Calculations with PBEsol in VASP were used to determine the share of Al replaced by Ga for which AlN (wurtzite) reaches a band gap of 2.8 eV, within 0.1 eV. The available runs are restricted to 0, 25, 50, 75 and 100 %, and intermediate settings were not computed.

The search began at 0 %, where the value is 4.1 eV. With the first run at an extreme setting giving too high a value, there was only one way to go, and 25 % was run next, giving 3.3 eV. A linear estimate from the last two runs points to about 41 %. We used 50 %, as near to this as possible, and found 2.8 eV. That is close enough to the target, 2.8 eV, and the search stops here after three runs.